Strain along [100] under uniaxial stress as a control on the volume per atom of BaZr2PbO6 (P4/mmm)

Using PET-MAD-S 1.6 in UPET, we searched for the strain along [100] under uniaxial stress giving a volume per atom of 14.779 Å³ for BaZr2PbO6 (P4/mmm), to within 0.020 Å³. Runs were possible only at -2, -1, 0, +1 and +2 %.

The search began at -1 %, with a result of 14.523 Å³.

The value was too low. Since stretching a crystal usually gives it more volume, the next run used 0 %, which gave 14.607 Å³.

Following a straight line through the previous two runs to about +2.0 %, we ran at the nearest setting, +2 %, and obtained 14.775 Å³.

It was within the tolerance, so the search stopped there.